The question is which of 13 crystals of space group Pmmm that contain nickel has a formation energy of −0.08 eV/atom, to within 0.02 eV/atom. The formation energy is calculated for one candidate at a time with VASP at the PBEsol level. The table below lists the volume per atom of each candidate, taken from calculations carried out previously.

| candidate | volume per atom (Å³) |
|---|---|
| AlCoNiIr | 12.0 |
| Fe3Ni8Pt | 11.1 |
| V2Ni5Pd5 | 12.5 |
| NiPtMo2 | 13.9 |
| Fe2CoNi3Pt2 | 11.9 |
| Fe3CoNi8 | 10.6 |
| Nb2Ni5Pd5 | 13.2 |
| MnInNiRh | 14.2 |
| Co2NiRuSi8 | 13.2 |
| NiCuIrMo | 12.8 |
| FeCoNi2Pt4 | 13.0 |
| Ta2Ni5Pd5 | 13.2 |
| Ni3Pd | 11.5 |

In earlier results for crystals of space group Pmmm that contain nickel, the volumes per atom and formation energies have mostly moved in opposite directions, a larger volume per atom usually meaning a lower formation energy. The selection follows this pattern. Starting with FeCoNi2Pt4, one obtains a formation energy of −0.14 eV/atom. The value lies below the target, and V2Ni5Pd5, whose volume per atom of 12.5 Å³ is smaller, is tried next. The result is −0.16 eV/atom. Contrary to the rule of thumb, V2Ni5Pd5 has moved away from the target, and so the volume per atom cannot be the only factor. We carry on with the remaining candidates. To raise the result, a candidate with a smaller volume per atom is needed, and Fe2CoNi3Pt2 (11.9 Å³) is calculated next, giving −0.15 eV/atom. As the result falls short of the target, the next candidate should have a smaller volume per atom. Fe3Ni8Pt, with 11.1 Å³, yields −0.10 eV/atom. The target of −0.08 eV/atom is reached by Fe3Ni8Pt, at −0.10 eV/atom, after four runs in all.